### Strain along [0001] under uniaxial stress as a route to a target minimum direct gap in GeBi2Te4 (R-3m)

Task: find the strain along [0001] under uniaxial stress that gives GeBi2Te4 (R-3m) a minimum direct gap of 0.768 eV, within 0.005 eV. The answer comes from r2SCAN+rVV10 calculations done in the unnamed code. Runs can only be done at -1.5, -1, -0.5 and 0 %.

Starting at 0 %, the calculation gives 0.876 eV. The result of the first run, taken at an end of the available settings, is too high. This leaves the settings on one side only. With -1 %, the calculation gives 0.804 eV. A linear estimate from the last two runs points to about -1.50 %. The closest setting on offer is -1.5 %. It gives 0.769 eV. The target is met at -1.5 %, where the value is 0.769 eV. The search needed three runs.

All runs are collected here in the order they were carried out.

```
strain (%)  minimum direct gap (eV)
0                             0.876
-1                            0.804
-1.5                          0.769
```